## Finding the pressure at which BiFeO3 (R3c) reaches a target mean nearest-neighbour distance

In this protocol the pressure is varied until the mean nearest-neighbour distance of BiFeO3 (R3c), calculated with PBEsol+U in VASP 6.6.1, matches 2.0275 Å within 0.0005 Å. Runs are available at 0, 1.5, 3, 4.5 and 6 GPa and at no other setting.

The search opens with a run at 0 GPa, which gives 2.0330 Å. As the current result is too high and pressure usually brings the atoms closer together, the search continues on the side this indicates, with 3 GPa. That run gives 2.0277 Å. The result therefore agrees with the target of 2.0275 Å within the tolerance, and no further runs are needed.